The question is which biaxial strain in the (111) plane brings the volume per atom of InSb (zinc blende) to 34.8 Å³, within 0.1 Å³. Each run uses PBE+D4 in CP2K. Available settings for runs: -2, -1, 0, +1 and +2 %, and none in between.

The search starts at 0 % and gets 35.3 Å³. So far the result is too high, and stretching a crystal usually gives it more volume. The search therefore moves to -2 %: 34.3 Å³. The last two runs, joined by a straight line, point to about -1.0 %. -1 % is the closest available and gives 34.8 Å³. That is close enough to 34.8 Å³, within tolerance, so no further run is made.